### Band gap target across crystals that contain aluminium

Search across 14 crystals that contain aluminium. Target band gap: 1.40 eV ± 0.07 eV. Each candidate is run with PBE in VASP 6.6.1.

Earlier calculations supply mean nearest-neighbour distance for all candidates, listed below.

```
candidate           mean nearest-neighbour distance (Å)
Lu2Al3Fe (R-3m)                                   2.805
SrAl2SnO6 (P4/mmm)                                2.018
Al3In5P4N4 (P3m1)                                 2.221
PrAlSO2 (P4/mmm)                                  2.178
AlInB2N4 (P-4m2)                                  1.745
MgAl2 (Cmcm)                                      2.922
Al2GaBN4 (Fmm2)                                   1.753
Al3BAs4 (P-4m2)                                   2.366
Al2In4Sb3P3 (Cm)                                  2.592
InAlN2 (P4/nmm)                                   2.050
ScAlN2 (P-6m2)                                    2.047
AlGa2InP4 (Aem2)                                  2.407
Al3Ga2As3P2 (Cm)                                  2.418
Sc3AlN4 (Pm)                                      2.042
```

Among crystals that contain aluminium, earlier results link a larger mean nearest-neighbour distance to a smaller band gap in most cases. The search uses this to pick the next candidate.

Run 1, Al2In4Sb3P3: 0.00 eV.

The result is below target, so InAlN2, with a smaller mean nearest-neighbour distance of 2.050 Å, is next. It gives 1.43 eV.

That matches the target of 1.40 eV, so this crystal is the answer. Search closed after two runs.